Setting the strain along [111] under uniaxial stress to reach a chosen band gap in SrTiO3 (cubic perovskite)

We want to find the strain along [111] under uniaxial stress at which the band gap of SrTiO3 (cubic perovskite) reaches 3.13 eV, within 0.01 eV. We answer this with calculations using HSE06 in VASP. The relaxation of the structures was done beforehand, with LDA. The runs are limited to -4.5, -3, -1.5 and 0 %.

The first run is at 0 %. It gives 3.34 eV. The search started at one end of the range, and the result was too high. That leaves only the settings on one side. I chose -3 % for the next run. The result was 3.21 eV. The last two runs give a linear estimate of about -4.8 %. The nearest available setting is -4.5 %. It gives 3.13 eV. This result is within the tolerance. The search took three runs in total.